### A search among crystals of the CsCl type for a specified degree of spin polarisation near the Fermi level

The aim is to find, among 9 crystals of the CsCl type, a crystal whose degree of spin polarisation near the Fermi level is 63 % to within 3 %. Candidates are calculated one after another using PBE in GPAW.

Earlier calculations provide the volume per atom for every candidate, as given in the following table.

| candidate | volume per atom (Å³) |
|---|---|
| CoPt | 13.7 |
| RuRe | 14.7 |
| ZrCo | 16.3 |
| RhRu | 14.4 |
| ScV | 19.6 |
| HfV | 18.5 |
| FePt | 14.3 |
| MnCo | 11.7 |
| NiPd | 13.3 |

For crystals of the CsCl type, previous results indicate that the degree of spin polarisation near the Fermi level is mostly lower where the volume per atom is larger. The choice of candidates is guided accordingly.

For the first candidate, RhRu, the degree of spin polarisation near the Fermi level comes out as 8 %.

The last value being too low, MnCo follows, with a smaller volume per atom of 11.7 Å³. It returns 83 %.

A straight line through the last two results puts the target at a volume per atom of about 12.4 Å³. Of the remaining candidates, NiPd comes closest (13.3 Å³), and it gives 62 %.

This is the crystal that was sought, and the search ends here.